At which pressure does the lattice parameter c of CoPt2RuSi4 (Pm) come to 6.043 Å, to within 0.002 Å? This is answered here by MACE-MPA-0 calculations using MACE. Calculations are available only at the settings 0, 1.5, 3, 4.5 and 6 GPa.

At 0 GPa, a value of 6.052 Å is obtained. Because pressure usually shortens the lattice parameters, a value that is too high indicates on which side the search should continue. Accordingly, 3 GPa is tried next, and 6.033 Å is obtained. A linear estimate from the last two results places the target near 1.4 GPa. The closest setting available is 1.5 GPa, which yields 6.042 Å. The tolerance is met, and no further runs are needed. In all, three runs were made.